# Setting the mean nearest-neighbour distance of GaAlN2 (P3m1) by biaxial strain in the (0001) plane

The aim here is to find the biaxial strain in the (0001) plane at which GaAlN2 (P3m1) has a mean nearest-neighbour distance of 1.9182 Å, give or take 0.0008 Å. Each run uses r2SCAN in GPAW. Runs can be done only at -1, -0.5, 0, +0.5 and +1 %, and at no other settings.

The search opens with a run at 0 %. The result is 1.9106 Å. The value so far is too low. Since stretching a crystal usually moves its atoms apart, the next run uses +1 %, which gives 1.9185 Å.

Close enough to 1.9182 Å, so no further runs are needed. An interpolation between the runs puts the exact value of 1.9182 Å at about +0.962 %.